**Volume per atom of Cu3Au3Sn2 (Amm2) as a function of strain along [010] under uniaxial stress**

We seek the strain along [010] under uniaxial stress at which Cu3Au3Sn2 (Amm2) has a volume per atom of 17.00 Å³, to within 0.01 Å³. The volume per atom is calculated with r2SCAN using VASP. Consider only -4.5, -3, -1.5 and 0 %, since runs at any other setting are not possible here.

Start with 0 %. The result is 17.04 Å³. The current result is too high. It is known that stretching a crystal usually gives it more volume. The search therefore moves to -1.5 %, which gives 16.99 Å³. This meets the target: at -1.5 % the value is 16.99 Å³. The search took two runs. Interpolated between the runs, the setting for exactly 17.00 Å³ is about -1.20 %.